# A target longitudinal speed of sound among crystals that contain lithium

There are 12 crystals that contain lithium to choose from. We want a longitudinal speed of sound of 2.61 km/s, with a tolerance of 0.10 km/s. VASP computes one candidate at a time with PBEsol.

We already know the mean atomic mass of every candidate. The table lists these values.

```
candidate          structure  mean atomic mass (u)
LiTl               CsCl type                105.66
LiCl               rock salt                 21.20
LiAlAu2              Heusler                106.97
Li2Zn                 P6/mmm                 26.42
LiZnF3                  Pnma                 25.86
LiIrS2                 P-3m1                 65.82
Li3VO4                 I-42m                 16.97
BaLiCl3     cubic perovskite                 50.12
Li2MgZnAs2             P-4m2                 42.23
LiInO2              P4_12_12                 38.44
NaLiAg2Se2              P4mm                 67.27
LiNi2Si              Heusler                 38.10
```

We limit the rule to crystals that contain lithium. For these, earlier results show that a higher mean atomic mass mostly means a lower longitudinal speed of sound. The next candidate is chosen accordingly.

1. First candidate: LiInO2, with a longitudinal speed of sound of 4.51 km/s.
2. The value is too high. We choose LiTl, whose mean atomic mass is higher, at 105.66 u. It returns 2.56 km/s.

The result meets 2.61 km/s. So this crystal is the answer.